**Screening crystals of space group P2/m for a target density of states near the Fermi level**

Target: a density of states near the Fermi level of 0.37 states/eV per atom, within 0.01 states/eV per atom, among 11 crystals of space group P2/m. Candidates are calculated sequentially with r2SCAN+rVV10 in VASP 6.6.1. Before these calculations, all structures had been relaxed with PBE. The table below gives the known mean atomic mass of every candidate.

| candidate | mean atomic mass (u) |
|---|---|
| MnCu5 | 62.1 |
| Hf2TiCrN4 | 64.1 |
| Co3PtTe4 | 110.3 |
| Ta2Se5 | 108.1 |
| Al5Co2Ru3 | 55.6 |
| Ni2PdPt | 104.7 |
| CaGa2C2 | 40.7 |
| CoCu2Pt | 95.3 |
| Li4MnCuO4 | 21.0 |
| Li4FeCuO4 | 21.1 |
| Ti4HCl | 38.0 |

The choice of candidate is guided by earlier results for crystals of space group P2/m: in these, the mean atomic mass and density of states near the Fermi level mostly rise together, so a higher mean atomic mass points to a higher density of states near the Fermi level.

1. For the first candidate, Hf2TiCrN4, the result is 0.41 states/eV per atom.
2. The result lies above the target. We therefore move to a lower mean atomic mass and try MnCu5 (62.1 u), which gives 0.37 states/eV per atom.

This crystal meets the target of 0.37 states/eV per atom, which concludes the search after two runs.